### Screening crystals of space group Imm2 by estimated Vickers hardness

Among 15 crystals of space group Imm2, I search for an estimated Vickers hardness of 5.7 GPa within 0.2 GPa, using MACE-MPA-0 in MACE 0.3.16 for one candidate after another. I list below the bulk modulus of each candidate, as known from earlier calculations.

```
candidate    bulk modulus (GPa)
Ga3In2As5                 55.87
Al3In2Sb4As               49.03
AlGaInAs3                 62.12
In3SbAs2                  45.51
Al4InSbAs4                65.83
Al3Ga2As4P                78.93
B3PN2                    199.82
GaIn2AsN2                 90.87
Al5As4P                   87.16
In3AsP2                   63.92
Ga3As2P                   73.28
Ga2In3P5                  72.93
Ga5AsP4                   79.31
In4BAsP4                  72.83
B3SbAsP                  155.44
```

Earlier results for crystals of space group Imm2 show that those with a higher bulk modulus mostly have a higher estimated Vickers hardness. I used this to choose among the candidates.

I start with Al3In2Sb4As, whose estimated Vickers hardness comes out at 3.4 GPa.

Since the value is below the target, I choose Al3Ga2As4P, whose bulk modulus is higher at 78.93 GPa. Its result is 5.5 GPa.

With this result, the search is complete. This is the crystal I was after.